The formation energy of 12 crystals that contain selenium is calculated one candidate at a time, with PBEsol in GPAW, until one reaches −0.5284 eV/atom within 0.0700 eV/atom.

The candidates and their known mean atomic mass are as follows.

| candidate | structure | mean atomic mass (u) |
|---|---|---|
| LiGa2CuSe4 | I-4 | 65.7 |
| Al2Se3 | P6_1 | 58.2 |
| ZnPbTeSe | Fmmm | 119.8 |
| CdAgAuSiSe4 | I-4 | 95.2 |
| RbYSeO | Pmm2 | 67.3 |
| Ge3Sn2Te4Se | Cm | 104.5 |
| Zn5TeSeS3 | C222 | 63.0 |
| GeSb2Te2Se2 | I-4m2 | 104.2 |
| InBSeF4 | F-43m | 40.1 |
| MgCu2SeS2 | P3m1 | 49.1 |
| CaMgMo2Se8 | I-4 | 74.0 |
| MgCdCu4Si2Se8 | Pm | 67.4 |

Earlier results for crystals that contain selenium show that a higher mean atomic mass mostly goes with a higher formation energy. This guides the choice of candidates. The first candidate is ZnPbTeSe, with a formation energy of −0.0392 eV/atom. This is too high, so the next candidate has a lower mean atomic mass: GeSb2Te2Se2, with 104.2 u. It gives −0.0610 eV/atom. The value lies above the target, so CdAgAuSiSe4 is chosen for its lower mean atomic mass, 95.2 u. It yields −0.2516 eV/atom. The last two results, joined by a straight line, suggest a mean atomic mass of about 82.1 u. The nearest candidate still available is CaMgMo2Se8 at 74.0 u. It gives −0.4816 eV/atom. The result is within the tolerance. This crystal is the one sought, found after four runs.